**Picking one of the crystals of space group R-3 by its transverse speed of sound**

Among 11 crystals of space group R-3, which one comes to a transverse speed of sound of 5.5 km/s, within 0.1 km/s? To find out, SevenNet-0 calculations are run in SevenNet, one crystal at a time.

For each candidate, the mean nearest-neighbour distance is already available from earlier work. The table lists them.

```
candidate  mean nearest-neighbour distance (Å)
SnPb6Te7                                 3.253
SiSnPb2O6                                2.029
NbGa10Mo                                 2.756
InFeO3                                   2.038
MgSiO3                                   1.827
TaSn2BiO6                                2.127
BaSbO3                                   2.232
In2O3                                    2.152
Na2NbSbO6                                2.079
MnSiO3                                   1.851
SiPbB2O6                                 1.549
```

In previous results for crystals of space group R-3, the transverse speed of sound is mostly lower when the mean nearest-neighbour distance is larger. That trend guides which candidate to try. Candidate 1 is SnPb6Te7. The calculation gives 1.7 km/s. The value falls short, so the next choice is MgSiO3, with a smaller mean nearest-neighbour distance of 1.827 Å. It comes out at 5.5 km/s. That matches the target 5.5 km/s within the tolerance, and the search ends after two runs.